We want to find, among 12 crystals of space group Imm2, one whose volume per atom is 20.78 Å³ to within 0.80 Å³. Each candidate is calculated in turn with PET-OMat-S in UPET.

The following table gives the known mean atomic mass for every candidate.

```
candidate    mean atomic mass (u)
La2Al2InSb                  94.73
CdHg2TeSeS                 125.37
Cu2GeS3                     49.32
HfTaNbN3                    82.39
Sc3CoB2C2                   29.93
GeSb2Te2Se2                104.18
AlIn4AsP4                   68.51
ZnHg2Te3                   141.56
LaYAl2Si2                   56.32
HfTi3                       80.52
AlGa2In2P5                  55.09
HfTiMoN3                    60.72
```

Since earlier results for crystals of space group Imm2 show that a higher mean atomic mass mostly goes with a larger volume per atom, this trend serves as a guide in the search. A first calculation for La2Al2InSb yields a volume per atom of 27.19 Å³. The value lies above the target, so the next candidate should have a lower mean atomic mass. We choose AlIn4AsP4 (68.51 u) and obtain 25.76 Å³. The result is too high. Following the rule of thumb, we pick Cu2GeS3, which has a lower mean atomic mass of 49.32 u, and obtain 18.81 Å³. From a linear estimate based on the last two candidates, a mean atomic mass of about 54.76 u should meet the target. The nearest remaining crystal is AlGa2In2P5, with 55.09 u, and its result is 22.97 Å³. A search of this kind can end without a result, and this one did. The rule that steered the search, together with the values already obtained, places the wanted mean atomic mass between 49.32 u and 55.09 u. None of the remaining candidates lies in that interval, and the closest result, 18.81 Å³, belonged to Cu2GeS3.